# Which shear strain between [11-20] and [1-100] gives CsCdBr3 (P6_3/mmc) the minimum direct gap I want

At which shear strain between [11-20] and [1-100] does the minimum direct gap of CsCdBr3 (P6_3/mmc) reach 2.904 eV, within 0.006 eV? I answered this with PBE calculations in PySCF. I used structures that had already been relaxed with PBEsol. I have 0, +1.8, +3.6 and +5.4 % to choose from when setting up runs, and nothing in between.

At 0 % the result is 2.935 eV.

Since the starting setting was already an extreme one and the result was too high, I could only move in one direction. The next run, with +3.6 %, gives 2.862 eV.

By a straight line through the two latest results the target lies at about +1.5 %. At +1.8 %, the closest available, I get 2.901 eV.

The target of 2.904 eV is met within the tolerance, and the search stops.